One at a time, candidates from 11 crystals that contain ruthenium are calculated with PBEsol in VASP 6.6.1, until one shows a formation energy of -2.737 eV/atom within 0.090 eV/atom. Below, each candidate is listed with its mean atomic mass, which is known beforehand.

```
candidate  structure  mean atomic mass (u)
HfRuSi          Pnma                 102.5
CoRu2W        P4/mmm                 111.2
Ru2SiGe         P2_1                  75.7
Ru2SiGe      Heusler                  75.7
Ta3RuO8          R-3                  64.3
CoNiRu2         Pmm2                  79.9
MnCoRu2         P3m1                  79.0
RhRu5          P-3m1                 101.4
Zr2TaRuO8       Imm2                  49.4
KGdRu2O6      P4/mmm                  49.4
KRuSn2O6      P4/mmm                  47.4
```

For crystals that contain ruthenium, earlier results suggest that the formation energy is mostly higher where the mean atomic mass is higher. The choice of candidates follows this trend. First, HfRuSi is calculated. Its formation energy is -0.950 eV/atom. Since the value is too high, the search turns to a lower mean atomic mass, choosing Ta3RuO8 (64.3 u). It gives -2.258 eV/atom. That is too high, so a crystal with a lower mean atomic mass comes next: Zr2TaRuO8, whose mean atomic mass is 49.4 u. It gives -2.719 eV/atom. This crystal is the one that was looked for, so the search ends after three runs.